The strain along [010] under uniaxial stress at which Hf4Ti3N7 (C2/m) attains a given transverse strain

At what strain along [010] under uniaxial stress does the transverse strain of Hf4Ti3N7 (C2/m) come to 0.54 %, within 0.05 %? This is settled by calculations with PBEsol in VASP. Calculations are available only at -2, -1, +1 and +2 %.

The initial run at +1 % yields -0.27 %. The result is too low, and because a crystal that is stretched in one direction usually shrinks across it, the search moves to -1 %, where the value is 0.26 %. A linear estimate from the last two runs puts the target near -2.1 %. The closest setting available is -2 %, which gives 0.53 %. The target of 0.54 % is met at -2 %, where the value is 0.53 %.